**Searching lead-doped crystals for a target substitution energy**

Which of 8 lead-doped crystals reaches a substitution energy of 5.9 eV, within 0.2 eV? We answer this with PBEsol in Quantum ESPRESSO, calculating one candidate at a time.

From earlier calculations, the distance to the site's neighbours of every candidate is known:

```
candidate  crystal structure                      defect  mean distance to neighbours (Å)
BaRh2As2              I4/mmm  Pb-doped, cell of 25 atoms                             2.68
TaB2                  P6/mmm  Pb-doped, cell of 24 atoms                             2.56
Ga3AlN4                P-43m  Pb-doped, cell of 32 atoms                             2.23
Li2TaNbO6                 R3  Pb-doped, cell of 40 atoms                             2.50
GaN                 wurtzite  Pb-doped, cell of 36 atoms                             2.24
ZrTi3N4                Pm-3m  Pb-doped, cell of 32 atoms                             2.21
HfTi3N4                 R-3m  Pb-doped, cell of 32 atoms                             2.33
Al3Ru2                I4/mmm  Pb-doped, cell of 25 atoms                             2.85
```

This trend holds for lead-doped crystals in earlier results: as the distance to the site's neighbours gets larger, the substitution energy mostly gets lower. It guides which candidate comes next. We start with Pb-doped GaN, whose substitution energy comes out as 4.2 eV. To raise the value, the next candidate is Pb-doped ZrTi3N4, with a smaller distance to the site's neighbours of 2.21 Å. It gives 8.8 eV. Since the value is too high, we move to a larger distance to the site's neighbours and calculate Pb-doped Ga3AlN4 (2.23 Å), which yields 5.9 eV. This crystal meets the target, and the search ends.